## Screening crystals that contain lithium by minimum direct gap

Task: among 11 crystals that contain lithium, find one with a minimum direct gap of 2.80 eV, within 0.10 eV. I compute one candidate at a time, using r2SCAN+D3(BJ) in the unnamed code.

From previous calculations, the candidates have the following formation energies:

<table>
<tr><th>candidate</th><th>formation energy (eV/atom)</th></tr>
<tr><td>LiCuS (half-Heusler)</td><td>-0.8986</td></tr>
<tr><td>LiIn2AgTe4 (I-4)</td><td>-0.5491</td></tr>
<tr><td>LiAsO2 (P3m1)</td><td>-1.4293</td></tr>
<tr><td>LiScO2 (R-3m)</td><td>-3.1116</td></tr>
<tr><td>Li2ClF (P4/mmm)</td><td>-2.4806</td></tr>
<tr><td>LiH3CS3 (Pna2_1)</td><td>-0.3006</td></tr>
<tr><td>LiAsBr4 (C2/m)</td><td>-1.0514</td></tr>
<tr><td>LiBiO2 (P-6m2)</td><td>-1.4455</td></tr>
<tr><td>LiHO (P4/nmm)</td><td>-1.6730</td></tr>
<tr><td>LiNbO3 (R-3)</td><td>-2.7843</td></tr>
<tr><td>LiLaTi2O6 (P4/mmm)</td><td>-3.3160</td></tr>
</table>

Among crystals that contain lithium, a higher formation energy has mostly gone with a smaller minimum direct gap in earlier results. This guides my choice. The first calculation, for LiAsBr4, gives 2.41 eV. That is below the target. Next is LiAsO2, with a lower formation energy of -1.4293 eV/atom. Result: 2.71 eV. This crystal meets the target. Done after two runs.